### Selecting a crystal with a target Debye temperature from crystals of space group Immm

From 12 crystals of space group Immm, a crystal with a Debye temperature of 317.35 K, within 20.00 K, was sought. Each candidate was calculated individually with PET-OMat-S in UPET.

For each candidate, the volume per atom was already available from earlier calculations and is listed here.

```
candidate    volume per atom (Å³)
Al2Se3                       21.8
Sr3As2                       40.8
TiIr2WO8                     11.2
Zr2Ti2VN5                    10.6
VPt2                         14.7
Hf4TiB5                      13.6
Zr2TiN3                      11.4
Hf4NbN5                      11.5
Mn3Fe6SiGe2                  11.3
W2MoSi6                      13.6
CuAgAu2Sn2                   19.8
GaIn2As2P                    21.6
```

The choice was guided by earlier results for crystals of space group Immm, in which a larger volume per atom mostly went with a lower Debye temperature. Starting with Sr3As2, we obtained 166.97 K. Since the value fell short of the target, the next candidate had a smaller volume per atom. This was Al2Se3 (21.8 Å³), which gave 322.84 K. This crystal met the requirement, and the search ended after two runs.